Among 10 crystals of space group I4_1/a, we calculate the electronic permittivity of one candidate at a time with r2SCAN in the unnamed code, looking for one within 0.060 of 4.639.

Previous calculations provide a starting point: the band gap of each candidate, shown here.

<table>
<tr><th>candidate</th><th>band gap (eV)</th></tr>
<tr><td>LaNbO4</td><td>4.675</td></tr>
<tr><td>ThGeO4</td><td>4.880</td></tr>
<tr><td>HfGeO4</td><td>5.021</td></tr>
<tr><td>YVO4</td><td>3.175</td></tr>
<tr><td>ZrGeO4</td><td>4.598</td></tr>
<tr><td>BaWO4</td><td>5.253</td></tr>
<tr><td>BaWS4</td><td>1.772</td></tr>
<tr><td>Li4HN</td><td>2.474</td></tr>
<tr><td>LaNbS4</td><td>1.583</td></tr>
<tr><td>ScVO4</td><td>2.774</td></tr>
</table>

Earlier results for crystals of space group I4_1/a offer a useful guide: those with a larger band gap mostly have a lower electronic permittivity.

Our first calculation, for ZrGeO4, gives 4.529.

Since the value falls short, we look for a smaller band gap and choose YVO4, with 3.175 eV. Its result is 4.598.

This crystal fits the target of 4.639, and the search ends here.